Among 12 crystals that contain arsenic, we seek a crystal whose longitudinal speed of sound equals 5.48 km/s to within 0.05 km/s. Candidates are calculated one after the other with PET-MAD-S 1.6, using UPET. Known values of the mean atomic mass for the candidates are as follows.

\begin{tabular}{lrr}
\hline
candidate & structure & mean atomic mass (u) \\
\hline
GaIn2As2P & Cm & 80 \\
Al3GaInAs5 & R3m & 64 \\
AlIn3SbAsP2 & Ima2 & 79 \\
Al5InSbAs3P2 & Cm & 55 \\
In2AsP & P2\_1/m & 84 \\
GaIn2As3 & P3m1 & 87 \\
BaRh2AsP & I4mm & 90 \\
Al3Ga3Sb5As & P3m1 & 81 \\
In3AsPN & Imm2 & 77 \\
In2BSb2As & Pm & 93 \\
Al3In4As7 & C2 & 76 \\
TaNb3As2N2 & Cm & 80 \\
\hline
\end{tabular}

Earlier results for crystals that contain arsenic show that those with a higher mean atomic mass mostly have a lower longitudinal speed of sound. This guides the choice of the next candidate.

The first calculation, for In2BSb2As, yields a longitudinal speed of sound of 3.99 km/s. Too low a result calls for a lower mean atomic mass. The candidate Al3GaInAs5, at 64 u, gives 5.04 km/s. This is too low, so a crystal with a lower mean atomic mass is taken next: Al5InSbAs3P2, with a mean atomic mass of 55 u. It gives 5.46 km/s. This is the crystal that was looked for, and the search stops here.